## Screening of films that contain germanium by minimum direct gap

Sought: a crystal among 10 films that contain germanium whose minimum direct gap is 2.689 eV, within 0.090 eV. The minimum direct gap is obtained with PBEsol in VASP, for one candidate at a time.

Listed below, for each candidate, is the mean nearest-neighbour distance as obtained in earlier calculations.

| candidate | crystal structure | film | mean nearest-neighbour distance (Å) |
|---|---|---|---|
| Ge4Cl(111) | – | 13 Å, H-capped, Cl at the surface | 2.334 |
| GePb2C(11-20) | R3m | 4.0 Å | 2.333 |
| Ti2GeO6(001) | C2 | 17.8 Å | 1.749 |
| Ge2TeS(11-20) | R3m | 10.0 Å | 2.505 |
| GeSnS2(010) | Cm | 5.8 Å | 2.435 |
| Al2SiGeO7(010) | Cm | 3.9 Å | 1.756 |
| Ge2BiSbTe5(010) | Cm | 12.1 Å | 2.809 |
| GeSnO4(100) | P-42_1m | 4.6 Å | 1.810 |
| Mg2Ge(111) | antifluorite | 11.0 Å | 2.716 |
| MgGeO3(001) | C2/m | 12.5 Å | 1.877 |

A trend known from earlier results for films that contain germanium was used: a larger mean nearest-neighbour distance mostly goes with a smaller minimum direct gap.

First, Mg2Ge(111) is calculated, giving a minimum direct gap of 0.789 eV.

With the result too low, GeSnO4(100) is taken next, as its mean nearest-neighbour distance of 1.810 Å is smaller. It gives 2.638 eV.

The target of 2.689 eV is matched within the tolerance by this crystal, and the search was closed after two runs.